GaBP2 (P3m1): finding the biaxial strain in the (11-20) plane that gives the wanted volume per atom

At what biaxial strain in the (11-20) plane does the volume per atom of GaBP2 (P3m1) reach 15.99 Å³, within 0.04 Å³? We answer this with r2SCAN calculations in VASP. Keep the available settings in mind. They are -1.6, -0.8, 0, +0.8 and +1.6 %, and nothing in between.

We start at 0 %. The result is 15.77 Å³.

The last value was too low. Since stretching a crystal usually gives it more volume, the right move is toward +0.8 %. The result there is 15.98 Å³.

Good, that is within the tolerance. No more runs are needed.